The goal is to find, among 11 films with (11-20) faces, a crystal whose surface energy is 0.259 J/m² to within 0.060 J/m². The surface energy was computed with PBE in VASP, candidate by candidate. From earlier calculations we already know the mean nearest-neighbour distance of every candidate:

```
candidate          crystal structure    film  mean nearest-neighbour distance (Å)
K5BrCl4(11-20)                  R-3m   9.1 Å                               3.0980
AlIn4As3P2(11-20)                R3m   8.5 Å                               2.5433
In3SbP2(11-20)                  P3m1   4.4 Å                               2.5721
CeAg2As2(11-20)                P-3m1   4.4 Å                               2.6678
AlSb(11-20)                 wurtzite   6.6 Å                               2.6754
HgCdSe2(11-20)                  P3m1   4.4 Å                               2.6000
HfMoN2(11-20)                  P-6m2   8.9 Å                               2.1244
Al3PtIr(11-20)                  P3m1   4.2 Å                               2.4959
La2WO6(11-20)                    R-3  12.8 Å                               2.0131
TiS(11-20)                   WC type  11.4 Å                               2.4464
Mg2ZnCdO4(11-20)                 R3m   7.8 Å                               1.9830
```

Among films with (11-20) faces, the earlier data show mean nearest-neighbour distance and surface energy mostly moving in opposite directions: a larger mean nearest-neighbour distance usually means a lower surface energy. The choice of candidates follows that. Starting with CeAg2As2(11-20), the calculated surface energy is 0.721 J/m². That's too high, so next is a crystal with a larger mean nearest-neighbour distance: K5BrCl4(11-20), at 3.0980 Å. It gives 0.238 J/m². This crystal fits 0.259 J/m², which means the search is over after two runs.